## Which of the crystals of space group I4/mmm meets a target shear modulus

Here we search 11 crystals of space group I4/mmm for a shear modulus of 77 GPa, to within 5 GPa. Each candidate is calculated in turn with PET-OMAD-S, using UPET.

Here is the volume per atom for each candidate, taken from earlier calculations.

\begin{tabular}{lr}
\hline
candidate & volume per atom (Å³) \\
\hline
LaOs2Si2 & 17.6 \\
Ca2As & 26.4 \\
Zr2HfC3 & 12.6 \\
W4Mo3 & 15.5 \\
Sc2GaN3 & 10.7 \\
AgTeSe2 & 22.7 \\
W3Si4 & 13.7 \\
RbN2 & 21.7 \\
BaO2 & 16.2 \\
Hf2TiC3 & 11.6 \\
Sn4Pb4TeSe3S4 & 26.7 \\
\hline
\end{tabular}

Earlier results for crystals of space group I4/mmm show that those with a larger volume per atom mostly have a lower shear modulus, which helps guide the choice.

The search opens with W3Si4, and the result is 154 GPa.

The result is above the target. Moving to a larger volume per atom, we try AgTeSe2 (22.7 Å³), which gives 20 GPa.

Joining the last two results with a straight line suggests a volume per atom near 18.9 Å³. Among those left, LaOs2Si2 is nearest with 17.6 Å³. It comes out at 77 GPa.

This crystal fits the target, and the search ends here.